The biaxial strain in the (001) plane is sought at which Ge4Pb (I-4m2) has a volume per atom of 26.2 Å³ within 0.1 Å³. Each run is a PBEsol calculation in the unnamed code. The accessible settings are limited to 0, +1.2, +2.4 and +3.6 %.

First run: +1.2 %, with 26.5 Å³. With the value too high and given that stretching a crystal usually gives it more volume, the next run uses 0 %. It gives 26.2 Å³. This meets the target within the tolerance, and no further runs are needed.